Which pressure brings the mean nearest-neighbour distance of ScTaGe2O6 (Fm-3m) to 2.163 Å, within 0.001 Å? Calculations with MACE-MPA-0, carried out in MACE, settle this. Only the settings 0, 1.5, 3 and 4.5 GPa can be computed.

Starting at 3 GPa, we obtain 2.158 Å.

The value so far is too low. It is known that pressure usually brings the atoms closer together. The next setting is therefore 1.5 GPa, on the side this points to. It gives 2.163 Å.

With this result the target is met within the tolerance. In total the search took two runs.